Target: a lattice parameter c of 12.7812 Å for ZnCdTe2 (I-42d), within 0.0200 Å. Setting varied: share of Zn replaced by Hg. Method: Stillinger-Weber in LAMMPS. Values are available at 0, 25, 50, 75 and 100 %. Other settings have no entries.

First run: at 0 %, 12.5907 Å. The first run used a setting at one end of the range. Its result was too low. Only settings on one side are left. The next run uses 25 % and gives 12.6762 Å. The last two runs give a linear estimate of about 56 %. The next run is at 50 %, the nearest available setting. It gives 12.7740 Å. The target is met within the tolerance. The search ends after three runs.